Determination of the biaxial strain in the (001) plane yielding a specified mean nearest-neighbour distance for ZrHf3Si4 (Pm)

The question is at which biaxial strain in the (001) plane the mean nearest-neighbour distance of ZrHf3Si4 (Pm) comes to 2.5696 Å, within 0.0040 Å. It was answered by calculations with PET-OMat-S using UPET. No settings other than -2.4, -1.2, 0, +1.2 and +2.4 % can be used in the calculations.

The calculation at 0 %, the first of the series, gave 2.5942 Å.
Because stretching a crystal usually moves its atoms apart, a value that is too high indicates on which side the next setting should lie. Accordingly, -2.4 % was tried, with a result of 2.5460 Å.
By a linear estimate, the target is reached at about -1.2 %. The run at the nearest setting, -1.2 %, yielded 2.5698 Å.
The value agrees with the target of 2.5696 Å within the tolerance, and the search was therefore stopped after three runs.